# Adjusting the biaxial strain in the (001) plane to reach a wanted strain normal to the plane in Zr2HfTiO8 (Pm)

The task is to find the biaxial strain in the (001) plane that brings the strain normal to the plane of Zr2HfTiO8 (Pm) to −0.849 %, within 0.200 %. Each run is a calculation with PET-MAD-S 1.6 in UPET. Only the settings -2.4, -1.2, +1.2 and +2.4 % are available for the calculations.

Step 1: run at −1.2 %. The value is 1.063 %. The value so far is too high. We know that a crystal that is stretched in a plane usually gets thinner across it. This tells us which side to search. The next setting is +1.2 %, and it gives −0.960 %. The tolerance is met. The search took two runs. For exactly −0.849 %, interpolation between the runs suggests about +1.07 %.